Finding the biaxial strain in the (100) plane that gives LaCoSO2 (Pmm2) a set maximum atomic spin moment

Goal: a maximum atomic spin moment of 0.493 μB ± 0.006 μB for LaCoSO2 (Pmm2), by varying the biaxial strain in the (100) plane. Calculations: PBE, GPAW. The search is restricted to the settings -3, -2, -1 and 0 %.

Start at 0 %, which gives 0.376 μB. With the extreme setting the value is too low, which leaves settings on one side only. -1 % comes next and gives 0.425 μB. A linear estimate puts the target at about -2.4 %, so -2 % is next and gives 0.457 μB. Drawing a straight line through the last two results gives roughly -3.1 %. The closest setting, -3 %, yields 0.494 μB. This lies within the tolerance. Done after four runs.